At which biaxial strain in the (0001) plane does the mean nearest-neighbour distance of Sb2Te (P-3m1) reach 2.9942 Å, within 0.0010 Å? Calculations with PBE+D3(BJ) in VASP 6.6.1 answer this. Only the values -1, -0.5, 0, +0.5 and +1 % can be sampled in the calculations.

At 0 %, the first run gives 2.9918 Å.

The value is too low at this point. We moved to +0.5 %, since stretching a crystal usually moves its atoms apart. The new value is 2.9968 Å.

No setting meets the target. The settings 0 % and +0.5 % are neighbours, and the target of 2.9942 Å lies between their results. Neither result is within the tolerance. The closest is 0 %, with 2.9918 Å. A straight line between the two results reaches the target at about +0.24 %.